## Matching a wanted band gap within crystals that contain phosphorus

Which of these 8 crystals that contain phosphorus has a band gap of 5.08 eV, within 0.20 eV? We calculate the band gap one candidate at a time with HSE06 in VASP 6.6.1. Before these calculations, we relaxed all structures with PBE. The table gives the known mean atomic mass of each candidate.

```
candidate    structure  mean atomic mass (u)
Sc2BeP2Se        P-6m2                 39.97
Al3InP4           Amm2                 39.96
Al3As2P           Imm2                 43.63
Al4AsPTe3        P-6m2                 66.29
Al2Ga3As4P         R3m                 59.38
BaNa2MgP2O8        P-3                 28.40
Ga2In2SbP3         R3m                 72.97
Ga5As2PN2           Cm                 55.74
```

We lean on earlier results for crystals that contain phosphorus, in which a higher mean atomic mass mostly goes together with a smaller band gap. First up is Ga2In2SbP3, with a band gap of 0.32 eV. The value is too low, so we went for Sc2BeP2Se, which has a lower mean atomic mass of 39.97 u. It gives 1.31 eV. Since we fell short, the next candidate is BaNa2MgP2O8, whose mean atomic mass is lower at 28.40 u. It comes out at 6.82 eV. That is too high, so we moved to a crystal with a higher mean atomic mass: Al3InP4, at 39.96 u. It gives 2.11 eV. After four runs, we have not found the crystal we were looking for. The results and the search rule point to a mean atomic mass between 28.40 u and 39.96 u, aiming at 5.08 eV, yet no candidate left to try has a value there. Of everything computed, BaNa2MgP2O8 came closest with 6.82 eV.